We want to find the biaxial strain in the (0001) plane that brings the mean nearest-neighbour distance of SiC (P6_3mc) to 1.8995 Å, within 0.0007 Å. The mean nearest-neighbour distance is calculated with PBEsol, using GPAW. The available settings are limited to -1, 0, +1 and +2 %, and no runs are possible between or beyond them.

The first run, at +1 %, gives 1.8973 Å. So far the result is too low. It is known that stretching a crystal usually moves its atoms apart, and this points to +2 % as the next setting. That run gives 1.8991 Å. That is within the accepted range of the target, so the search finishes here.